The task is to find, among 15 crystals that contain lead, one whose elastic constant C13 is 35.0 GPa to within 5.0 GPa. Each candidate is calculated separately with MACE-MPA-0+D3(BJ) in MACE. The table below lists the formation energy of every candidate, taken from earlier calculations.

| candidate | structure | formation energy (eV/atom) |
|---|---|---|
| SnPbI6 | R3 | -0.782 |
| Pb4BiSb3O14 | R-3m | -1.188 |
| Ti2SnPbO6 | P4/mmm | -2.454 |
| Zr2SiPbO8 | I-4 | -2.756 |
| Sr2HfPbO6 | P4/m | -2.783 |
| Si5PbN8 | R-3m | -0.603 |
| Si3Ge6SnPb2 | P31m | 0.187 |
| SiPbAsP | R3m | 0.103 |
| CdPbSeS | R3m | -0.589 |
| TiSnPb2O6 | P4/mmm | -2.055 |
| CdPb3O4 | P4mm | -1.158 |
| MgPbO2 | P4mm | -1.810 |
| SiPbCl6 | P312 | -1.243 |
| YGaPbO4 | I4mm | -2.345 |
| Ba2TiPbO6 | P4/mmm | -2.599 |

The choice is guided by earlier results for crystals that contain lead, in which a higher formation energy mostly comes with a lower elastic constant C13.

For the first candidate, Ti2SnPbO6, the calculation gives 131.1 GPa. To bring the value down, we pick a crystal whose formation energy is higher: Si5PbN8, at -0.603 eV/atom. The result is 100.2 GPa. Too high. A higher formation energy should help, so the next candidate is Si3Ge6SnPb2, with a formation energy of 0.187 eV/atom. It gives 37.9 GPa. The result for Si3Ge6SnPb2, 37.9 GPa, lies within the allowed range around 35.0 GPa. The search took three runs.